# Screening of crystals that contain tungsten by formation energy

A crystal with a formation energy of -0.4226 eV/atom, to within 0.1000 eV/atom, is to be found among 10 crystals that contain tungsten. Each candidate is calculated in turn with PBEsol in Quantum ESPRESSO. The volume per atom of each candidate, known from earlier calculations, is listed in the following table.

| candidate | volume per atom (Å³) |
|---|---|
| TaW7 (P2/m) | 15.864 |
| WSi2 (P6/mmm) | 13.722 |
| ZrW2 (cubic Laves) | 18.121 |
| SrCaW2O6 (P4/mmm) | 12.331 |
| Ti2WMoSi4Ge4 (C2) | 14.338 |
| NiW2 (fluorite) | 15.535 |
| HfTa2CrW2 (C2/m) | 16.793 |
| Ti2NbWO8 (Pm) | 10.876 |
| WMoO6 (Cmmm) | 14.959 |
| Ta2W2CN (P2/m) | 12.765 |

The choice was guided by earlier results for crystals that contain tungsten, in which the formation energy is mostly higher where the volume per atom is larger. The search begins with ZrW2, which gives -0.1366 eV/atom. The last value lies above the target. Moving to a smaller volume per atom, HfTa2CrW2 (16.793 Å³) is calculated, and 0.1031 eV/atom is obtained. The result for HfTa2CrW2 does not follow the rule of thumb and lies further from the target. Other factors besides the volume per atom evidently play a part. The search continues. Since the value is too high, a candidate with a smaller volume per atom is chosen. TaW7 (15.864 Å³) gives -0.0469 eV/atom. A straight line through the last two results puts the target at a volume per atom of about 13.537 Å³. Of the remaining candidates, WSi2 comes closest with 13.722 Å³, and it gives 0.2456 eV/atom. For WSi2, the value moves away from the target, which shows that the volume per atom is not the only factor. The search is continued nonetheless. With the result too high, Ta2W2CN is taken next, as its volume per atom of 12.765 Å³ is smaller. It gives -0.4766 eV/atom. The target of -0.4226 eV/atom is matched within the tolerance by this crystal, and the search was closed after five runs.